**Worked example: which biaxial strain in the (111) plane yields the wanted minimum direct gap for LiCl (rock salt)**

Exercise: find the biaxial strain in the (111) plane for which the minimum direct gap of LiCl (rock salt) equals 6.1 eV to within 0.1 eV. We use PBE, as implemented in FLEUR. The geometries used here come from an earlier relaxation with PBEsol. The allowed settings are 0, +1, +2 and +3 %, and no others.

Step 1: run at 0 %. The value is 6.6 eV. The first setting lies at the end of the range. Its value is too high. So the search continues on the one side that is left, with +1 %. This gives 6.4 eV. We are closer, but still short of the target. We push on to +3 % and get 6.1 eV. This lies within the tolerance, so we are done.